Reaching a set minimum direct gap in MgO (rock salt) by adjusting the strain along [110] under uniaxial stress

This section searches for the strain along [110] under uniaxial stress at which MgO (rock salt) has a minimum direct gap of 4.261 eV, within 0.020 eV. The runs use PBEsol in VASP 6.6.1. At present, the runs are limited to 0, +1.2, +2.4 and +3.6 %.

Starting at 0 % gives a value of 4.650 eV. Starting from an end of the range produced a value that was too high, so all remaining candidates lie on one side. Next in line is +2.4 %, with a result of 4.387 eV. A straight line through the last two runs reaches the target at about +3.5 %. The nearest available setting is +3.6 %, which gives 4.254 eV. That result is close enough to 4.261 eV, and the search stops after three runs.